Which of 9 crystals that contain carbon has an elastic constant C11 of 444 GPa, within 10 GPa? We calculate the elastic constant C11 one candidate at a time with PET-OMAD-S in UPET 0.3.1.

The table below lists the formation energy for each candidate, as known from earlier calculations.

```
candidate,formation energy (eV/atom)
Ge2SnC (P-6m2),0.4465
Ba2Ag2CS (P-6m2),-0.0828
NbVCN (P3m1),-0.7934
TiWC (P3m1),-0.5405
Ti5NbAl2C4 (P3m1),-0.8136
VMoC2 (R-3m),-0.2364
HfTa4WC6 (P3m1),-0.6165
GeSn3C2 (I-4m2),0.6654
ZrHf2C2N (P-3m1),-1.3698
```

For crystals that contain carbon, earlier results mostly pair a higher formation energy with a lower elastic constant C11. Candidates are picked with this in mind.

A first run on Ti5NbAl2C4 yields 317 GPa.

Since the result falls short, the next pick has a lower formation energy: ZrHf2C2N at −1.3698 eV/atom, yielding 447 GPa.

That matches the target of 444 GPa, and the search among crystals stops here.